**Finding the share of Zr replaced by Ti that gives Zr3HfO8 (P-4m2) a chosen volume per atom**

The task here is to find the share of Zr replaced by Ti at which the volume per atom of Zr3HfO8 (P-4m2) comes to 10.952 Å³, within 0.050 Å³. We answer it by calculation with PET-MAD-S 1.6 in UPET. For this question the available settings are 0, 33.3, 66.7 and 100 %, and the answer must be drawn from among them.

The first run, at 100 %, gives 10.219 Å³. Because the opening run used a setting at the end of the range and fell short, every remaining candidate lies on a single side of it. We take 66.7 % next and obtain 10.575 Å³. The last two runs, joined by a straight line, point to roughly 31 %. At 33.3 %, the nearest available setting, the result is 10.922 Å³. This lies within the tolerance of the target, so the search ends after three runs.